The objective was a density of 3.269 g/cm³ (tolerance 0.030 g/cm³) for BN (wurtzite), adjusted through the share of N replaced by P. Runs were done in tblite 0.8.0 with GFN1-xTB. Runs were restricted to 0, 25, 50, 75 and 100 %.

The starting point was 0 %. The result was 3.488 g/cm³. The initial setting was at one end of the range, and the result was too high. All remaining candidates lay on one side of it. The next run used 25 % and gave 3.249 g/cm³. This satisfied the target value, 3.269 g/cm³, within the tolerance. The search was stopped after two runs. Interpolation between the runs placed the exact value of 3.269 g/cm³ at about 22.9 %.